Finding a target maximum atomic spin moment among films that contain palladium

Which of these 12 films that contain palladium has a maximum atomic spin moment of 2.037 μB, within 0.090 μB? Each candidate is calculated in turn, with PBE in FLEUR. The crystal structures were relaxed beforehand with a different method, PBEsol. The table lists the density of states near the Fermi level of each candidate. The values come from earlier calculations.

| candidate | crystal structure | film | DOS within 0.2 eV of the Fermi level (states/eV per atom) |
|---|---|---|---|
| Co4PdIr(110) | – | 7 Å, Ir at the surface | 1.24 |
| Fe2Co4Pd3(001) | – | 12 Å, Fe at the surface | 1.23 |
| CoPd(001) | – | 9 Å, Pd at the surface | 1.23 |
| Ni4Pd2Pt3(001) | – | 12 Å, Pd at the surface | 1.53 |
| FePdRh2(110) | – | 8 Å, Fe at the surface | 1.34 |
| NiPd(11-20) | R-3m | 8.0 Å | 1.58 |
| Fe2PdPt(110) | Pmmm | 8.7 Å | 0.90 |
| Mn2NiPd(110) | – | 8 Å, Mn at the surface | 0.55 |
| Co2Pd3(001) | – | 10 Å, Co at the surface | 1.20 |
| FeCoPd(0001) | – | 12 Å, Pd at the surface | 0.85 |
| Co4Ni2Pd3(001) | – | 12 Å, Ni at the surface | 1.38 |
| Co3Pd(110) | Pmmm | 8.3 Å | 0.98 |

Among films that contain palladium, earlier results link the two properties. When the density of states near the Fermi level is higher, the maximum atomic spin moment is mostly smaller. The choice follows this.

The first candidate is NiPd(11-20). Its maximum atomic spin moment comes out at 0.934 μB. The value falls short. The choice moves to a lower density of states near the Fermi level: CoPd(001), at 1.23 states/eV per atom. It gives 2.006 μB. This crystal matches the target 2.037 μB. The search stops after two runs.